I look for the thickness of a film with (111) faces that gives Mg2Si (antifluorite) an electron affinity of 2.99 eV, within 0.01 eV. Method: PBEsol, run in Quantum ESPRESSO. The available settings are 7.3, 11, 14.6 and 18.3 Å, and nothing in between.

I start at 14.6 Å. It gives 2.95 eV.

Below the target. To find the direction, I add a run at 7.3 Å. It gives 2.79 eV.

Wrong direction. I go to the other side, 18.3 Å. It gives 2.99 eV.

That meets the target of 2.99 eV, and I end the search.